Finding the share of Al replaced by In that gives GaAlN2 (P3m1) the wanted longitudinal speed of sound

This entry tracks the search for the share of Al replaced by In that brings the longitudinal speed of sound of GaAlN2 (P3m1) to 6.08 km/s, within 0.10 km/s, using SevenNet-0+D3(BJ) calculations in SevenNet 0.13.0. We only have calculations at 0, 33.3, 66.7 and 100 %, so those are the settings to choose from.

We start at 0 %, which gives 8.33 km/s.

An extreme setting was tried first. The value there is too high. Only one direction is left open. Setting 33.3 % is run next. It yields 7.45 km/s.

Going by a straight line through the last two runs, the target should be at about 85 %. Running at the nearest setting, 100 %, gives 6.03 km/s.

This lands within the tolerance around the target of 6.08 km/s, so no further runs are needed.